The goal is to find which of 10 crystals that contain magnesium has a shear modulus of 9.83 GPa, within 2.00 GPa. The shear modulus is calculated with PBEsol+D3(BJ) in SIESTA, one candidate at a time.

For each candidate, the mean nearest-neighbour distance is already known from earlier work. The table shows these values.

| candidate | structure | mean nearest-neighbour distance (Å) |
|---|---|---|
| MgGeN2 | R3m | 1.88 |
| MgZn3O4 | P-43m | 1.96 |
| MgZnGe2As4 | I-4 | 2.45 |
| MgCdSe2 | P-4m2 | 2.58 |
| Mg4CdSe3S2 | I-4m2 | 2.51 |
| MgCdTe2 | P-4m2 | 2.77 |
| Ca2MgO3 | P-3m1 | 2.26 |
| Mg3ZnO4 | P-43m | 1.97 |
| Mg2HgTe2Se | I-4m2 | 2.69 |
| MgCdS2 | P-4m2 | 2.46 |

Earlier results for crystals that contain magnesium show a trend. Those with a larger mean nearest-neighbour distance mostly have a lower shear modulus. We use this to guide the choice. The search begins with MgZn3O4. Its shear modulus is 23.45 GPa. The last result is above the target. So I looked for a larger mean nearest-neighbour distance. Ca2MgO3 has a mean nearest-neighbour distance of 2.26 Å and gives 91.33 GPa. For Ca2MgO3, the value went further from the target. This does not fit the rule of thumb. The mean nearest-neighbour distance alone does not decide the result. I continued the search. Since the value is too high, the search moves to a larger mean nearest-neighbour distance. The next candidate is MgCdTe2, with 2.77 Å. It gives 10.69 GPa. This crystal meets the target. No further candidates need to be checked.